Which share of Si replaced by C brings the lattice parameter c of Si3Ge (P-4m2) to 4.244 Å, within 0.007 Å? Calculations with PBEsol in VASP 6.6.1 can answer this. The available settings are limited to 0, 33.3, 50, 83.3 and 100 %, so the answer has to be taken from among these.

At 100 %, the calculation gives 4.227 Å. An extreme setting was used first, and the value it produced is too low. The remaining options are all on one side, so the next run is at 50 %, with the result 4.684 Å. The next setting, 83.3 %, lies between 50 % and 100 %, whose results bracket the target. It gave 4.263 Å. The search ends without a suitable setting. The target of 4.244 Å lies between the results for 83.3 % and 100 %, which are neighbouring settings, but neither result falls within the tolerance. The closer of the two is 100 %, with 4.227 Å. A linear interpolation between the two results reaches the target at roughly 92 %.